Adjusting biaxial strain in the (001) plane to reach a target volume per atom for YPd3I2N2 (Cc)

This section determines the biaxial strain in the (001) plane for which the volume per atom of YPd3I2N2 (Cc) is 21.86 Å³ within 0.07 Å³. All runs use PBE in the unnamed code. Runs are available at -4.5, -3, -1.5 and 0 % and at no intermediate or further settings.

The run at 0 % is the first and gives 23.27 Å³. Because stretching a crystal usually gives it more volume, a value that is too high indicates which side to search. The next setting was -3 %, and the result was 22.34 Å³. Drawing a straight line through the last two points puts the target near -4.5 %. The run at -4.5 %, the nearest available setting, gives 21.90 Å³. Since this is close enough to 21.86 Å³, the search is complete.

The following table gives every run described above, in the order performed.

| strain (%) | volume per atom (Å³) |
|---|---|
| 0 | 23.27 |
| -3 | 22.34 |
| -4.5 | 21.90 |